The question is at which share of Nb replaced by V the mean nearest-neighbour distance of TaNb3O8 (C2/m) reaches 2.00 Å, within 0.01 Å. I answer it with CHGNet 0.3.0 calculations in the chgnet package. The available runs cover 0, 33.3, 66.7 and 100 %, with nothing in between.

I start at 33.3 % and get 2.02 Å. That is too high, and one run does not tell me which way to go, so I make a second run at 66.7 %. It gives 2.00 Å. That result is close enough to 2.00 Å, and the search ends after two runs.